Among 13 crystals of space group Pm-3m that contain germanium, a crystal with a density of 4.68 g/cm³, within 0.10 g/cm³, is sought. Calculations with PBE in the unnamed plane-wave code are carried out for one candidate after another.

The mean atomic mass of each candidate is already known and is listed below.

| candidate | mean atomic mass (u) |
|---|---|
| Zn3GeN | 57 |
| Mn3GeN | 50 |
| W3Ge2 | 139 |
| Ti3Ge2 | 58 |
| Ge4N | 61 |
| KNa3Ge | 36 |
| Ge3P5 | 47 |
| Ge | 73 |
| PdGe3F4 | 50 |
| YGe3Sb | 86 |
| RuGe4P3 | 61 |
| Ge3BiN | 88 |
| Ge4As | 73 |

In the earlier results for crystals of space group Pm-3m that contain germanium, the density was mostly higher for crystals whose mean atomic mass is higher. This trend guided the order in which candidates were examined.

1. The calculation for the first candidate, Ge4As, yields 5.02 g/cm³.
2. With the result too high, Ge4N is taken next, as its mean atomic mass of 61 u is lower. It gives 5.83 g/cm³.
3. For Ge4N, the value moves away from the target, which shows that the mean atomic mass is not the only factor. The search is continued nonetheless. A crystal with a lower mean atomic mass is required, as the last value is too high. Ge3P5, whose mean atomic mass is 47 u, yields 4.61 g/cm³.

The target 4.68 g/cm³ is thereby met, so this crystal was taken as the one looked for.